At what biaxial strain in the (100) plane does the in-plane stress of TaWMo2P4 (Cm) come to 8.0 GPa (within 0.9 GPa)? To find out, we ran PBE calculations in VASP 6.6.1. The available settings are -2, -1, +1 and +2 %, and no others can be run.

We start at +1 % and get 4.4 GPa. We know that more stretching needs more tensile stress. With the current value too low, that points toward +2 %, which comes out at 8.4 GPa. The target of 8.0 GPa is met within the tolerance, and the search ends here.